At which share of Si replaced by Sn does the maximum zone-centre vibration frequency of Si5GeN8 (Pm) come to 877.5 cm⁻¹, within 10.0 cm⁻¹? This is determined here with PET-OMat-S calculations carried out in UPET. It should be kept in mind that the runs are restricted to the settings 20, 60, 80 and 100 %.

At 100 %, the first run gives a value of 777.0 cm⁻¹. The search began at one of the two extreme settings, and the value obtained there was too low. This leaves only the settings on a single side as options, and 80 % was run next. It gave 884.1 cm⁻¹. This is within the tolerance, and the search ends here after two runs.